The 15 candidates are crystals of two elements, and the aim is a Drude plasma energy of 5.9 eV within 0.2 eV. Calculations use PBEsol in the unnamed plane-wave code, one candidate per run.

Values of Fermi velocity from earlier calculations are given for each candidate in the table below.

```
candidate  structure  mean Fermi velocity (×10⁵ m/s)
NaPd           Fd-3m                            4.46
NbAl        I4_1/amd                            4.37
CsN2          I4/mmm                            3.82
TaMo2         I4/mmm                            7.96
LaS        rock salt                            7.19
LiAg         WC type                            9.80
PtIr3          P-6m2                            4.22
LiLu       CsCl type                            3.19
BaSi2      CdI2 type                            5.90
Pt2Sn         I4/mmm                           10.46
CoAs       NiAs type                            4.78
Zr3Sn         I4/mmm                            3.23
InAu3           Pmm2                           11.52
Ti2Cd         I4/mmm                            2.87
InMo3         P4/mmm                            3.31
```

Earlier results for crystals of two elements show that those with a higher Fermi velocity mostly have a higher Drude plasma energy. This was used to guide the choice. The search starts with Zr3Sn, for which a Drude plasma energy of 4.0 eV is obtained. The result is too low, so a crystal with a higher Fermi velocity is taken next: BaSi2, with 5.90 ×10⁵ m/s. It gives 4.1 eV. The value lies below the target. A higher Fermi velocity is therefore sought, and LiAg, at 9.80 ×10⁵ m/s, gives 7.5 eV. Linear estimate: a Fermi velocity of about 7.96 ×10⁵ m/s. Nearest remaining candidate: TaMo2, at 7.96 ×10⁵ m/s. Result: 7.2 eV. Above target, so the next candidate has a lower Fermi velocity: LaS at 7.19 ×10⁵ m/s, giving 5.9 eV. With this, a crystal matching the target of 5.9 eV is identified. The search ends here.